# Which biaxial strain in the (10-10) plane gives WS2 (R3m) the wanted in-plane stress

I looked for the biaxial strain in the (10-10) plane that gives WS2 (R3m) an in-plane stress of -3.7 GPa, allowing 0.3 GPa either way. The calculations use PBE+D3(BJ) in the unnamed code. The available runs cover -2, -1, +1 and +2 % and nothing in between.

At +2 % the result is 2.8 GPa.

With the value too high, I used what is known from physics: more stretching needs more tensile stress. That pointed me to -1 %, and the run gave -1.7 GPa.

The linear estimate from the last two points is -2.3 %. I take -2 % as the nearest available setting. It gives -3.6 GPa.

This result meets the target within the tolerance, and three runs were enough.